Our question concerns Al2GaInP4 (P3m1): what biaxial strain in the (0001) plane brings its density to 3.22 g/cm³, give or take 0.01 g/cm³? To find out, we run GFN1-xTB calculations in tblite. The calculations in this exercise can only be run at the following settings: -1.5, 0, +1.5 and +3 %.

The first calculation, at +3 %, yields 3.16 g/cm³.

Since the value is too low and stretching a crystal usually lowers its density, there is no need to test settings on the other side. The next run, at +1.5 %, produces 3.22 g/cm³. That is close enough to the target of 3.22 g/cm³, and the search stops after two runs.